# The share of O replaced by N at which SnSiO4 (Cmmm) reaches the wanted lattice parameter b

For SnSiO4 (Cmmm), we want a lattice parameter b of 6.4877 Å (within 0.0010 Å) and ask which share of O replaced by N gives it. Calculations with MACE-MPA-0+D3(BJ) in MACE were used to find out. The runs were limited to 0, 3.12, 6.25 and 12.5 %, so no other settings were available to us.

The first run, at 6.25 %, gives 6.4919 Å.

Since this is too high and we do not yet know which way the value changes, we also ran 12.5 %, which gives 6.5131 Å.

We went in the wrong direction there. Switching to the other side, at 0 %, gives 6.4781 Å.

Following a straight line through the two latest points, the target should be at roughly 3.4 %. At 3.12 %, the closest setting available, we get 6.4846 Å.

In the end no setting worked. The settings 3.12 % and 6.25 % are neighbours, and 6.4877 Å falls between their results, yet both miss the tolerance. The nearest is 3.12 %, giving 6.4846 Å, and a linear interpolation puts the target at roughly 4.4 %.

All of the runs described so far are summarised in the table below, in the order in which they were made.

| share replaced (%) | b (Å) |
|---|---|
| 6.25 | 6.4919 |
| 12.5 | 6.5131 |
| 0 | 6.4781 |
| 3.12 | 6.4846 |